This page records a search for the biaxial strain in the (100) plane that brings the minimum direct gap of Ba2ZrSnO6 (P4/mmm) to 2.0 eV (tolerance 0.1 eV), using PBE as implemented in GPAW. The geometries were taken from an earlier relaxation performed with PBEsol. Runs can be carried out at -1.5, 0, +1.5 and +3 % and at no other settings.

The first run, at 0 %, gives 2.7 eV. This is above the target. Since a single run does not show which direction to take, a second run is made at -1.5 %, giving 2.9 eV. Since the last change was in the wrong direction, +1.5 % is tried instead and yields 2.4 eV. From a linear estimate based on the last two runs, about +3.9 % is expected to give the target. The calculation is therefore run at +3 % and returns 2.1 eV. The tolerance is satisfied with this run, which concludes the search after four runs.

All of the runs discussed so far are collected in the table below, in chronological order.

```
strain (%)  minimum direct gap (eV)
0                               2.7
-1.5                            2.9
1.5                             2.4
3                               2.1
```